The aim was to find the share of Se replaced by S at which the mean nearest-neighbour distance of Tl3AsSe3 (R3m) reached 2.6190 Å, within 0.0070 Å. Calculations with MACE-MPA-0 in MACE were used to answer this. Calculations could be carried out only at 0, 33.3, 66.7 and 100 %.

At 66.7 %, the first run gave 2.6424 Å.

The value was above the target. Since one run gave no direction, a second run followed at 33.3 %, giving 2.6639 Å.

Since the last change went in the wrong direction, the next run was placed at 100 % instead. It gave 2.6178 Å.

This met the tolerance, and no further runs were needed. In total, three runs were made.